Reaching a target mean nearest-neighbour distance in YSc2AlN4 (Cm) by adjusting the biaxial strain in the (001) plane

The question here is at which biaxial strain in the (001) plane the mean nearest-neighbour distance of YSc2AlN4 (Cm) reaches 2.1544 Å, within 0.0030 Å. We answer it with SevenNet-l3i5 calculations in SevenNet. The available settings are limited to -1, 0, +1 and +2 %.

We start at 0 % and get 2.1620 Å.

Our current value is too high, and stretching a crystal usually moves its atoms apart. The search therefore moves to -1 %, which gives 2.1457 Å.

The target of 2.1544 Å sits between the results for -1 % and 0 %, two neighbouring settings, but neither comes within the tolerance. The search therefore ends with no setting found. The closer result belongs to 0 % at 2.1620 Å, and a straight line between the two gives about -0.5 % as the point where the target would be met.